**Biaxial strain in the (100) plane as a route to a target maximum atomic spin moment in MnFe2PdB2 (Cmm2)**

The aim is to find the biaxial strain in the (100) plane at which MnFe2PdB2 (Cmm2) has a maximum atomic spin moment of 2.11 μB, within 0.01 μB. Each run is a PBEsol calculation in VASP. The search is limited to the settings 0, +1, +2 and +3 %, since runs are possible there and nowhere else.

A first run at 0 % gives 2.05 μB. An end setting was tried first, and the value it gave lies below the target. The remaining candidates are therefore all on one side. +1 % is next and yields 2.07 μB. A linear estimate from the last two runs points to about +3.0 %. The closest setting on offer is +3 %. It gives 2.13 μB. A straight line through the last two points crosses the target at about +2.3 %. Of the available settings, +2 % is nearest. It gives 2.10 μB. That meets the target within the tolerance, so the search finishes with four runs.